### On the share of Ga replaced by Al required for a prescribed mean nearest-neighbour distance of GaCdAsS (R3m)

This section determines the share of Ga replaced by Al at which the mean nearest-neighbour distance of GaCdAsS (R3m) equals 2.418 Å to within 0.001 Å, using HSE06 calculations in the unnamed code. Only the settings 0, 25, 50, 75 and 100 % are accessible to the calculations.

The first run, at 0 %, gives 2.424 Å. The search began at an extreme of the available settings. The value obtained there was too high, which leaves only settings on one side. Of these, 25 % is taken next and gives 2.418 Å. With this result inside the tolerance, the search ends.